The question is at which strain along [001] under uniaxial stress the volume per atom of Ti3WSi4 (Pmm2) reaches 14.72 Å³. A tolerance of 0.01 Å³ is allowed. Calculations with PBE in VASP answer it. The search is limited to the settings -4.5, -3, -1.5 and 0 %.

We start at -3 %. The result is 14.77 Å³. The value so far is too high. We know that stretching a crystal usually gives it more volume. The next setting is therefore -4.5 %. It gives 14.72 Å³. This is within the tolerance. The search ends.